## Target volume per atom of Co3Si (P6_3/mmc) by varying the strain along [0001] under uniaxial stress

Using UPET 0.3.1 and PET-OMAD-S, we sought the strain along [0001] under uniaxial stress at which the volume per atom of Co3Si (P6_3/mmc) comes to 10.143 Å³, with a tolerance of 0.008 Å³. The possible settings are 0, +1, +2 and +3 %, and no others.

The first run, at +3 %, gives 10.249 Å³. The value so far is too high. Since stretching a crystal usually gives it more volume, the next setting is +1 %, which gives 10.140 Å³. That is within tolerance, so no further run is needed. The search took two runs.